### Matching a wanted maximum zone-centre phonon frequency without LO shift within crystals that contain zirconium

Goal: find, among 13 crystals that contain zirconium, one with a maximum zone-centre phonon frequency without LO shift of 836 cm⁻¹ (±20 cm⁻¹). Each candidate is calculated in turn with SevenNet-0 in SevenNet.

Earlier calculations give the mean nearest-neighbour distance of each candidate:

```
candidate,structure,mean nearest-neighbour distance (Å)
Sr2Zr2Te3O3,Pmmm,2.59
Ba2ZrRuO6,Fm-3m,2.22
ZrHfGe2O6,P4mm,2.05
K2ZrZnS4,F-43m,2.83
Zr2CuSbO6,P4/mmm,2.22
Zr4AlGeC2,P-6m2,2.48
NaLaZr2O6,Imm2,2.17
Zr4Hf2B5C,P3m1,2.41
Ba2ZrTaO6,Fm-3m,2.24
Zr2SN,P4/mmm,2.45
Zr6ZnPt,Pm-3,2.81
ZrSi2GeO8,C2/m,1.84
Ba3SrZr2Nb2O12,I4mm,2.25
```

Earlier results for crystals that contain zirconium show that a larger mean nearest-neighbour distance mostly goes with a lower maximum zone-centre phonon frequency without LO shift, which guides the choice here.

The first candidate is Zr4AlGeC2, with a maximum zone-centre phonon frequency without LO shift of 487 cm⁻¹. Fell short. Next, ZrHfGe2O6, whose mean nearest-neighbour distance is smaller at 2.05 Å, gives 790 cm⁻¹. Too low. A smaller mean nearest-neighbour distance should help, so the next candidate is ZrSi2GeO8, with a mean nearest-neighbour distance of 1.84 Å. It gives 854 cm⁻¹. It matches 836 cm⁻¹, which ends the search after three runs.